Finding the strain along [010] under uniaxial stress that gives ZrTiO4 (Pmmm) a desired uniaxial stress

The question here is at which strain along [010] under uniaxial stress the uniaxial stress of ZrTiO4 (Pmmm) reaches 9.33 GPa, within 1.00 GPa. Calculations with r2SCAN in VASP are used to answer it. Calculations are available only at the following settings: -2.4, -1.2, +1.2 and +2.4 %.

A first calculation at -2.4 % yields -10.15 GPa. With the result too low, we can rely on a simple physical fact: more stretching needs more tensile stress. The setting that this suggests next is +1.2 %, and it gives 4.61 GPa.

A linear estimate from the last two points puts the target near +2.4 %, so we run at +2.4 %, the closest setting, and obtain 8.87 GPa. That is close enough to the target of 9.33 GPa, and the search stops.

The following table gathers the runs described in this section, arranged in the order in which they were performed.

```
strain (%)  uniaxial stress (GPa)
-2.4                       -10.15
1.2                          4.61
2.4                          8.87
```